The question is at which biaxial strain in the (0001) plane the density of Y2CoAgBi2 (R3m) reaches 8.613 g/cm³, within 0.020 g/cm³. Calculations with MACE-MPA-0 in MACE provide the answer. Only the settings -2, -1, 0, +1 and +2 % can be examined, as the runs are restricted to these values.

At 0 %, the initial run yields 8.526 g/cm³. It is known that stretching a crystal usually lowers its density. As the result so far was too low, the search continued with −2 %, yielding 8.713 g/cm³. According to a linear estimate from the last two runs, the target lies near −0.9 %. At −1 %, the nearest setting available, the calculation yields 8.622 g/cm³. This lies within the tolerance, and the search ended there.